## Searching among crystals that contain oxygen for a particular density

My aim was a crystal with a density of 9.21 g/cm³, within 0.20 g/cm³, chosen from 10 crystals that contain oxygen. I calculated each candidate's density in turn with r2SCAN+rVV10 in VASP 6.6.1.

I started from the known mean atomic mass of each candidate:

| candidate | structure | mean atomic mass (u) |
|---|---|---|
| K2Al2Sb2O7 | P-3m1 | 38 |
| Pb2OF2 | C2/m | 94 |
| HfO2 | Pbcn | 70 |
| BaAl2PbO6 | P4/mmm | 49 |
| YClO | P4/nmm | 47 |
| KHf2BiO6 | Fm-3m | 70 |
| LaLuAl2O6 | Imm2 | 46 |
| SrCa2P2O8 | R-3m | 28 |
| W2MoO6 | P3m1 | 62 |
| MgZn2CdO4 | P4mm | 41 |

Among crystals that contain oxygen, earlier results suggest that a higher mean atomic mass mostly goes with a higher density. That gave me a way to choose.

I started with MgZn2CdO4, which gives 5.56 g/cm³. The result is below the target, so I picked HfO2, whose mean atomic mass is higher at 70 u. It gives 9.70 g/cm³. That is too high, so next comes a crystal with a lower mean atomic mass: W2MoO6, with 62 u. It gives 9.14 g/cm³. That meets the target of 9.21 g/cm³, so this crystal is the one.